The question here is at which biaxial strain in the (001) plane the mean nearest-neighbour distance of SrNbO3 (cubic perovskite) comes within 0.0010 Å of 2.1717 Å. I answered it with r2SCAN calculations in VASP. Calculations are possible at -1, 0, +1 and +2 % only, and at no other setting.

I started at 0 %, which gives 2.1866 Å.

So far the value is too high. Since stretching a crystal usually moves its atoms apart, I moved to -1 %, which gives 2.1715 Å. This is within the tolerance, so I ended the search here.